### Matching a wanted Drude plasma energy among crystals that contain zinc

Among 10 crystals that contain zinc, we look for one whose Drude plasma energy is 4.926 eV, give or take 0.200 eV, using r2SCAN in the unnamed code to calculate one candidate after another.

Earlier calculations supply one number per candidate, the volume per atom:

<table>
<tr><th>candidate</th><th>structure</th><th>volume per atom (Å³)</th></tr>
<tr><td>Zn2CuPd</td><td>P4/mmm</td><td>13.227</td></tr>
<tr><td>Zn2CuAg</td><td>P4/mmm</td><td>13.959</td></tr>
<tr><td>ZnCu</td><td>NiAs type</td><td>12.505</td></tr>
<tr><td>ZnCu</td><td>CsCl type</td><td>12.436</td></tr>
<tr><td>CaZn3Ga</td><td>I4mm</td><td>18.658</td></tr>
<tr><td>Y3Zn2Pd</td><td>P4/mmm</td><td>22.161</td></tr>
<tr><td>SrZn3Ga</td><td>I4mm</td><td>20.074</td></tr>
<tr><td>LaZnAl</td><td>P-6m2</td><td>23.991</td></tr>
<tr><td>BaZn3Ga</td><td>I4mm</td><td>21.906</td></tr>
<tr><td>ZnNiCu2</td><td>P4/mmm</td><td>11.507</td></tr>
</table>

A pattern from earlier results for crystals that contain zinc helps here: those whose volume per atom is larger mostly have a Drude plasma energy that is lower. First up is CaZn3Ga, which gives 6.748 eV. The value is above the target, so the next choice is Y3Zn2Pd, with a larger volume per atom of 22.161 Å³, and it gives 3.973 eV. If the last two results are joined by a straight line, the target falls at a volume per atom of roughly 20.958 Å³. Of the remaining crystals, SrZn3Ga (20.074 Å³) is nearest, and it yields 5.859 eV. A straight line through the last two results puts the target at a volume per atom of about 21.106 Å³. Of the crystals left, BaZn3Ga comes nearest, at 21.906 Å³, and gives 4.874 eV. That matches the target of 4.926 eV within the tolerance, so the search ends with this crystal.